# The biaxial strain in the (111) plane at which ZnO (zinc blende) reaches a given volume per atom

Question: at which biaxial strain in the (111) plane does the volume per atom of ZnO (zinc blende) reach 11.65 Å³, within 0.03 Å³? Calculations with PET-MAD-S 1.6 in UPET answer it. The set of possible settings is fixed. It consists of -2, -1, 0, +1 and +2 %.

First run: 0 %, giving 11.79 Å³.

Because stretching a crystal usually gives it more volume and the current value is too high, the next setting to try is −1 %. This yields 11.65 Å³.

This lies within the tolerance. The search ends.